At which strain along [110] under uniaxial stress does the volume per atom of ZnS (zinc blende) reach 19.86 Å³, within 0.01 Å³? We answer this with Stillinger-Weber calculations in LAMMPS. Calculations are available only at -1, 0, +1 and +2 %.

We start at −1 % and obtain 19.70 Å³. The value obtained so far is too low. It is known that stretching a crystal usually gives it more volume, so the search moves to +1 % and obtains 19.80 Å³.

From a straight line through the last two runs, the target lies near +2.2 %. Running at the nearest setting, +2 %, yields 19.86 Å³. No further adjustment is required, as this result meets the tolerance.